AuSn (NiAs type): the strain along [0001] under uniaxial stress needed for a target uniaxial stress

The aim is the strain along [0001] under uniaxial stress at which the uniaxial stress of AuSn (NiAs type) comes to 0.956 GPa, within 0.100 GPa. The runs use PET-MAD-S 1.6 in UPET. Calculations are available only at -1, -0.5, +0.5 and +1 %.

A first calculation at -0.5 % returns -0.466 GPa. So far the result is too low. Because more stretching needs more tensile stress, the search moves to +0.5 %. The result there is 0.523 GPa. By a linear estimate the target lies at about +0.94 %. The run at +1 %, the nearest setting, gives 0.920 GPa. That result meets the target of 0.956 GPa within the tolerance. The search stops after three runs.